## Biaxial strain in the (0001) plane as a control on the volume per atom of GaP (R-3m)

The task is to find the biaxial strain in the (0001) plane at which the volume per atom of GaP (R-3m) reaches 21.4 Å³, within 0.1 Å³, using MACE-MPA-0 calculations in MACE. Runs are possible at 0, +1.2, +2.4 and +3.6 % only, so the answer has to be one of these settings.

With the setting at 0 %, the first result is 20.6 Å³. So far the result is too low, and because stretching a crystal usually gives it more volume, the search moves to +1.2 %. There the calculation gives 21.0 Å³. According to a straight line through the two latest runs, the target should be met near +2.4 %. The nearest setting, +2.4 %, gives 21.4 Å³. This is within the tolerance, and the search ends after three runs.